# Screening films with (100) faces by ionisation energy

One of 16 films with (100) faces is to be found whose ionisation energy is 4.6 eV, to within 0.2 eV. HSE06@PBE calculations in GPAW treat one candidate at a time. The geometries come from a prior relaxation with PBEsol. Known band gaps of the candidates, from earlier calculations:

```
candidate        crystal structure                     film  band gap (eV)
AlIn2As3(100)                I-4m2                    8.4 Å            1.6
HfO2(100)                 P4_2/nmc                    5.4 Å            4.2
Mg2SiSnO6(100)                   –  10 Å, Sn at the surface            4.2
AlIn2SbP2(100)                Imm2                    6.3 Å            0.7
SrBrF(100)                  P4/nmm                   10.5 Å            5.3
Na2LiH3S3(100)                   –  11 Å, Li at the surface            4.2
NaLiAsPN4(100)                 I-4                   12.4 Å            2.3
SiGeO4(100)                P-42_1m                    8.6 Å            4.8
Li2SnO3(100)                Cmc2_1                    5.0 Å            4.1
TaBO4(100)                I4_1/amd                    9.3 Å            4.9
Zn6Te5Se(100)                   C2                   19.1 Å            2.3
ZrO2(100)                 P4_2/nmc                    5.4 Å            4.4
In3AsP2(100)                 I-4m2                    8.4 Å            1.7
Pb6TeSe2S3(100)               C2/m                   19.2 Å            0.6
RbLiS(100)                  P4/nmm                    6.5 Å            2.9
NaGeNO(100)                 Pca2_1                   14.0 Å            3.7
```

Guide: among films with (100) faces, earlier results link a larger band gap with a higher ionisation energy in most cases. Starting with HfO2(100), the calculation gives 5.8 eV. Since the value is too high, the next candidate has a smaller band gap: RbLiS(100), with 2.9 eV. Result: 4.6 eV. This crystal meets the target 4.6 eV, and the search ends.